Looking through crystals that contain gallium for a set minimum direct gap

Which of 11 crystals that contain gallium has a minimum direct gap of 5.15 eV, within 0.20 eV? The minimum direct gap is calculated with LAK in VASP 6.6.1, one candidate at a time. A separate method, LDA, was used to relax the structures first.

The mean atomic mass of each candidate is known in advance, as the table shows:

| candidate | structure | mean atomic mass (u) |
|---|---|---|
| AlGa3Sb4 | R3m | 90.4 |
| Lu2AlGaO6 | C2/m | 54.3 |
| Sc2AlGaO6 | Cm | 28.3 |
| GaIn3As4 | P-43m | 89.2 |
| GaAlSb2 | P3m1 | 85.1 |
| GaIn2As3 | I-4m2 | 87.4 |
| AlGa2InSb4 | Cm | 96.0 |
| Ga7InN8 | P3m1 | 44.7 |
| GaInS3 | Cm | 56.1 |
| YSc6GaN8 | Pm | 33.8 |
| GaAlN2 | P3m1 | 31.2 |

Among crystals that contain gallium, a higher mean atomic mass usually goes with a smaller minimum direct gap. The search uses this as a guide. First up is Ga7InN8, with a result of 1.65 eV. That is too low, so the next candidate should have a lower mean atomic mass. The choice is GaAlN2, whose mean atomic mass is 31.2 u. It gives 3.98 eV. This is below the target. A candidate with a lower mean atomic mass should help, and Sc2AlGaO6 has one, at 28.3 u. Its result is 5.07 eV. The result falls within the tolerance. This is the crystal the search set out to find.